The task is to pick, from 11 crystals that contain boron, a crystal whose minimum direct gap is 5.164 eV, within 0.100 eV. The minimum direct gap is computed with PBE+D3 in CP2K, one candidate after another. Before these calculations, the structures had been relaxed with a different method, PBE+D3(BJ).

The mean atomic mass is already known for every candidate, as listed below.

| candidate | structure | mean atomic mass (u) |
|---|---|---|
| AlGa3B4P4N4 | P-6m2 | 29 |
| AlB3N4 | Pmm2 | 14 |
| GaB5PN5 | Amm2 | 19 |
| InB5N6 | Amm2 | 21 |
| NaBH4O4 | P2_1/c | 10 |
| B4PN3 | P-6m2 | 15 |
| AlB5N6 | Amm2 | 14 |
| B4PN3 | Imm2 | 15 |
| B4AsN3 | P-6m2 | 20 |
| AlB5PN5 | Amm2 | 15 |
| GaB5P2N4 | Cm | 20 |

In crystals that contain boron, the mean atomic mass and minimum direct gap have tended to move in opposite directions in earlier results: a higher mean atomic mass mostly means a smaller minimum direct gap. That guides the search.

1. First up is B4PN3 (Imm2), and its minimum direct gap is 1.365 eV.
2. That falls short, so the next candidate is NaBH4O4, with a lower mean atomic mass of 10 u. Its result is 5.137 eV.

That is within tolerance, so this crystal is the answer to the search.